## Strain along [001] under uniaxial stress needed to reach a target mean nearest-neighbour distance in Ta3Nb3AsP5 (Cm)

We look for the strain along [001] under uniaxial stress at which the mean nearest-neighbour distance of Ta3Nb3AsP5 (Cm) equals 2.5224 Å, allowing a tolerance of 0.0009 Å. The answer comes from calculations with PET-MAD-S 1.6 in UPET. Calculations are available only at the following settings: -3.6, -2.4, -1.2 and 0 %.

A first calculation at 0 % yields 2.5346 Å. Because stretching a crystal usually moves its atoms apart, a result that is too high tells us which side to search on. The next run uses −2.4 % and gives 2.5230 Å. The value is within the tolerance, which completes the search after two runs.